# Screening of crystals that contain hafnium by band gap

Target for this search: a band gap of 4.4 eV, within 0.2 eV, among 9 crystals that contain hafnium. The candidates are calculated one by one with HSE06 in VASP 6.6.1. The crystal structures were relaxed beforehand with PBEsol. As a guide, the mean atomic mass of each candidate is tabulated below.

```
candidate            mean atomic mass (u)
ZrHfO4 (Pban)                          56
HfS2 (Fd-3m)                           81
HfSnO4 (Cmmm)                          60
Sr3ZrHf2O9 (P4/mmm)                    57
HfWO5 (Pmc2_1)                         63
Ba3HfAl2O8 (Cm)                        55
Hf2Te2H3F (Fmmm)                       79
Sr3Hf2O7 (I4/mmm)                      61
ZrHfGe2O8 (I-4m2)                      45
```

Among crystals that contain hafnium, a higher mean atomic mass has in earlier results mostly gone with a smaller band gap, and the selection is made accordingly.

For Hf2Te2H3F, the first candidate, the calculation gave 0.0 eV. Too low. Following the rule of thumb, Ba3HfAl2O8 was chosen next for its lower mean atomic mass of 55 u, and it gave 4.3 eV. The result matches the target of 4.4 eV, so this is the crystal that was looked for. The search took two runs.